**Finding the pressure for a target mean nearest-neighbour distance in Hg2BrN (R3m)**

This run series determines the pressure at which the mean nearest-neighbour distance of Hg2BrN (R3m) reaches 2.2917 Å, within 0.0030 Å. Each run is a PBE+D3(BJ) calculation in the unnamed code. Runs are possible only at the following settings: 0, 2, 4 and 8 GPa.

Run one uses 0 GPa. It yields 2.3468 Å.
The value so far is too high. Since pressure usually brings the atoms closer together, the next setting is taken from the side this points to. That setting is 2 GPa. It gives 2.3298 Å.
Fitting a straight line to the last two runs gives an estimate of 6.5 GPa. The run is made at 8 GPa, the nearest available setting. The result is 2.2910 Å.
The result matches the target of 2.2917 Å within the tolerance. No further runs are needed.